# Adjusting the strain normal to the plane of Si5Sn (P2_1/m) by biaxial strain in the (001) plane

The question for Si5Sn (P2_1/m) is at which biaxial strain in the (001) plane its strain normal to the plane reaches -1.00 %, within 0.10 %. We answer it with PBEsol calculations in GPAW. The calculations can only be run at the following settings: -2, -1, +1 and +2 %.

A first calculation at +1 % yields -0.56 %. As a crystal that is stretched in a plane usually gets thinner across it, and the present value is too high, the search moves towards +2 %. With this setting we obtain -1.03 %. The result therefore meets the target of -1.00 % within the tolerance, and we end the search.